At which biaxial strain in the (010) plane does the strain normal to the plane of SiGeO4 (C222_1) reach -0.115 %, within 0.030 %? Calculations with PBEsol in the unnamed code are used to find out. For this, the options are -1, -0.5, +0.5 and +1 %, with nothing outside that list.

First up is -1 %, giving 0.267 %. -0.5 % comes next, because the value is too high and a crystal that is stretched in a plane usually gets thinner across it. This run gives 0.131 %. Drawing a straight line through the last two results puts the target near +0.40 %. We run the nearest available setting, +0.5 %, and get -0.125 %. This result is within tolerance, and the search is done.